The goal is to find the strain along [11-20] under uniaxial stress at which the minimum direct gap of WMo3Te7Se (P3m1) comes to 0.74 eV, give or take 0.01 eV. The tool for this is rev-vdW-DF2, run in VASP. The calculations could be run only at -3, -1.5, 0, +1.5 and +3 %.

At 0 %, the first calculation yields 0.64 eV.

This falls short of the target. With only one run, the right direction is unknown. A second run at +1.5 % gives 0.60 eV.

By a linear estimate, the target lies near -3.7 %. The next run uses the closest setting, -3 %. It returns 0.74 eV.

The value falls within the tolerance. With three runs, the search is complete.

The table below lists every run described above, in the order in which it was made.

| strain (%) | minimum direct gap (eV) |
|---|---|
| 0 | 0.64 |
| 1.5 | 0.60 |
| -3 | 0.74 |